The task is to find a crystal among 12 crystals that contain gallium whose band gap is 5.04 eV. A deviation of 0.10 eV is allowed. We calculate one candidate after another with PBE0 in PySCF. The crystal structures were relaxed beforehand with PBEsol. The following table gives the known mean atomic mass of every candidate.

<table>
<tr><th>candidate</th><th>mean atomic mass (u)</th></tr>
<tr><td>ScGaN2 (P3m1)</td><td>35.67</td></tr>
<tr><td>Al3GaSb2As2 (Amm2)</td><td>68.00</td></tr>
<tr><td>GaAlAs2 (P-4m2)</td><td>61.64</td></tr>
<tr><td>GaAlSb2 (P3m1)</td><td>85.06</td></tr>
<tr><td>GaAlP2 (P-4m2)</td><td>39.66</td></tr>
<tr><td>ScAl2GaN4 (P-42m)</td><td>28.08</td></tr>
<tr><td>GaInAs2 (P3m1)</td><td>83.60</td></tr>
<tr><td>AlGa2InAs4 (P3m1)</td><td>72.62</td></tr>
<tr><td>YGaN2 (P3m1)</td><td>46.66</td></tr>
<tr><td>GaInN2 (P-4m2)</td><td>53.14</td></tr>
<tr><td>AlGa2As3 (P3m1)</td><td>65.20</td></tr>
<tr><td>GaIn3As4 (P-43m)</td><td>89.23</td></tr>
</table>

Earlier results for crystals that contain gallium show a trend. Those with a higher mean atomic mass mostly have a smaller band gap. We use this to choose the next candidate.

First comes GaInN2. The calculated band gap is 1.99 eV. We are below the target. Next is ScAl2GaN4, with a lower mean atomic mass of 28.08 u. Its result is 5.08 eV. The value agrees with 5.04 eV within the tolerance. So this crystal is the one we wanted.